We want to find the share of Ga replaced by Al at which the density of GaSb (zinc blende) reaches 4.67 g/cm³, within 0.06 g/cm³. We answer this with calculations using PET-OMat-S in UPET. The runs are limited to 0, 25, 50, 75 and 100 %.

We start at 0 %. The result is 5.30 g/cm³. The search started at one end of the range, and the result was too high. That leaves only the settings on one side. I chose 25 % for the next run. The result was 4.99 g/cm³. We draw a straight line through the last two results. It meets the target at about 51 %. So we run at 50 %, the closest available setting, and get 4.69 g/cm³. This is within the tolerance, and the search is finished.